The question to be answered is at which share of S replaced by Se the ionisation energy of HgSbS3 (single layer) reaches 5.701 eV, within 0.030 eV. It is answered by calculations with PBEsol+D3 in PySCF. The geometries were taken from an earlier relaxation carried out with PBEsol. Only a limited set of settings is available for the calculations, namely 0, 33.3, 66.7, 83.3 and 100 %.

At 100 %, the calculation yields 5.447 eV.

The value from the first run, made at a limiting setting, is too low. The search is thus confined to one side, and 66.7 % is tried next, giving 5.536 eV.

From a linear estimate based on the last two results, the target should be reached near 5 %. The run is therefore made at 0 %, the closest setting available, and 6.024 eV is obtained.

The linear estimate from the last two runs is about 44 %. Since 33.3 % is the nearest available setting, it is chosen, and it gives 5.700 eV.

The target of 5.701 eV is thus met within the tolerance, and the search is complete after four runs.